## Searching over strain along [100] under uniaxial stress for a target Fermi velocity in TiTa (Cmmm)

Using PBE in VASP, I searched for the strain along [100] under uniaxial stress that brings the Fermi velocity of TiTa (Cmmm) to 3.499 ×10⁵ m/s, within 0.007 ×10⁵ m/s. The available settings are -2.4, -1.2, 0, +1.2 and +2.4 %. No runs are possible between or beyond these values.

My first run was at +1.2 %. It gave 3.439 ×10⁵ m/s. The value is too low, and one run alone does not show the direction. A second run at −1.2 % gave 3.484 ×10⁵ m/s. The last two runs put the target at about −2.0 % on a straight line. At −2.4 %, the nearest available setting, I got 3.519 ×10⁵ m/s. This search ended without a match. −2.4 % and −1.2 % are next to each other among the available settings, and their results enclose 3.499 ×10⁵ m/s, yet both fall outside the tolerance. I record −1.2 % as the closest, with 3.484 ×10⁵ m/s. Interpolating linearly between them puts the target at about −1.7 %.